# Finding the biaxial strain in the (001) plane that sets the effective hole mass of NaF (rock salt)

Worked exercise: using PBEsol+D3(BJ) in GPAW 26.7.0, determine the biaxial strain in the (001) plane for which the effective hole mass of NaF (rock salt) equals 2.298 mₑ to within 0.001 mₑ. The calculations can be carried out only at the following settings: -1.6, -0.8, 0, +0.8 and +1.6 %.

A first calculation at 0 % yields 2.296 mₑ.

Too low so far. To learn which way the value moves, we add a run at -1.6 %, which yields 2.217 mₑ.

This was a step in the wrong direction. A run at +0.8 %, on the other side, returns 2.298 mₑ.

The value is now close enough to 2.298 mₑ, and no further runs are needed.

The runs described above are listed in the table below, in the order in which they were carried out.

```
strain (%),hole mass (mₑ)
0,2.296
-1.6,2.217
0.8,2.298
```